### Computational screening of crystals that contain boron by density

Among 12 crystals that contain boron, we search for one with a density of 4.259 g/cm³ within 0.100 g/cm³. Candidates are computed one by one using LDA in CP2K 2026.2.

Each candidate's mean atomic mass, available beforehand, is tabulated below.

\begin{tabular}{lrr}
\hline
candidate & structure & mean atomic mass (u) \\
\hline
GaB3Sb2P2 & Cmm2 & 50.95 \\
BSb & P6\_3/mmc & 66.28 \\
ScB7N8 & Pmm2 & 14.54 \\
GaIn4BAs6 & Cm & 82.45 \\
GaBN2 & P3m1 & 27.14 \\
AlGaBP3 & Cm & 33.41 \\
VSnBC & R3m & 48.12 \\
AlB2N3 & C2/m & 15.10 \\
AlB5P6 & Amm2 & 22.24 \\
B7SbN8 & Pmm2 & 19.34 \\
GaB2N3 & C2/m & 22.23 \\
CuBS2 & I-42d & 34.62 \\
\hline
\end{tabular}

Earlier results for crystals that contain boron indicate that those with a higher mean atomic mass mostly have a higher density, which is used to guide the search.

We begin with GaB3Sb2P2, obtaining 5.198 g/cm³.

Since the value is too high, CuBS2 is tried next, having a lower mean atomic mass of 34.62 u. It yields 4.256 g/cm³.

At 4.256 g/cm³, the value for CuBS2 satisfies the target.